We seek the biaxial strain in the (10-10) plane at which the mean nearest-neighbour distance of Zn3HgS4 (P3m1) equals 2.3626 Å to within 0.0020 Å. The calculations use MACE-MPA-0 as implemented in MACE. Runs are limited to -2, -1, 0, +1 and +2 %, and no intermediate settings are available.

Starting at 0 %, we obtain 2.3829 Å. Physically, stretching a crystal usually moves its atoms apart. As the value so far is too high, the next run was made with -1 %, which yields 2.3719 Å. The last two results define a straight line that meets the target at about -1.8 %. At -2 %, the nearest setting available, the value is 2.3618 Å. This agrees with the target of 2.3626 Å within the tolerance, and the search ends after three runs.